## Strain along [0001] under uniaxial stress and the transverse strain of GaInS2 (P-6m2)

I wanted to know at which strain along [0001] under uniaxial stress the transverse strain of GaInS2 (P-6m2) reaches -0.33 %, within 0.04 %. I answered this with calculations using SevenNet-l3i5+D3(BJ) in SevenNet 0.13.0. Only the settings -3, -1.5, +1.5 and +3 % are open to calculation here.

I started at -1.5 %, which gives 0.25 %. The current value is too high. From physics, a crystal that is stretched in one direction usually shrinks across it. The next setting is therefore +1.5 %, and there the value is -0.19 %. A straight line through the last two runs reaches the target at about +2.5 %. The nearest setting available is +3 %, which gives -0.33 %. The result meets the target of -0.33 % within the tolerance, so the search ends after three runs.